# On the choice of share of Cd replaced by Mg for a given density of ZnCdO2 (P-4m2)

The question addressed is which share of Cd replaced by Mg brings the density of ZnCdO2 (P-4m2) to 4.9 g/cm³, within 0.1 g/cm³. Answers are obtained from PBE calculations carried out in GPAW. Within this study, a crystal can be evaluated at 0, 33.3, 66.7 and 100 % only.

At 33.3 %, the initial calculation yields 5.5 g/cm³. The value is too high. Since one run alone does not indicate the direction, a further calculation is performed at 0 %. It yields 6.0 g/cm³. A linear estimate from the two latest runs gives approximately 73 %. The nearest available setting is 66.7 %, where the result is 4.9 g/cm³. This agrees with the target of 4.9 g/cm³ within the tolerance, and the search ends after three runs.